Biaxial strain in the (001) plane as a control on the effective hole mass of SnSiO4 (I4_1md)

At which biaxial strain in the (001) plane would the effective hole mass of SnSiO4 (I4_1md) come to 1.342 mₑ, within 0.009 mₑ? We answered this with PBEsol runs in CP2K. The structures had been relaxed beforehand with r2SCAN. Only the settings -2.4, -1.2, 0, +1.2 and +2.4 % were accessible to the calculations.

Starting at 0 %, we obtained 1.416 mₑ. Too high, with no direction known from one run: the next run was at -2.4 % and gave 1.318 mₑ.

The results at -2.4 % and 0 % bracketed the target. A run at -1.2 %, between the two, gave 1.364 mₑ. The target of 1.342 mₑ fell between the results of two adjacent settings, -2.4 % and -1.2 %. Neither was within the tolerance, so the search found no setting. The closest result, 1.364 mₑ, came from -1.2 %. A linear estimate placed the target near -1.8 %.